We want the share of Mg replaced by Zn at which MgO (rock salt) has a volume per atom of 9.710 Å³, to within 0.020 Å³, and we find it with r2SCAN calculations in the unnamed plane-wave code. Runs are possible at 0, 25, 50, 75 and 100 %, and at no other settings.

To begin with, a run at 75 % gives 9.623 Å³. That is too low, and a single run does not show which way to go, so the next run is at 50 %. It gives 9.522 Å³. Drawing a straight line through the last two results puts the target near 97 %. We take 100 %, the closest setting on offer, and get 9.715 Å³. This meets the target of 9.710 Å³ within the tolerance, so no further runs are needed. In all, the search took three runs.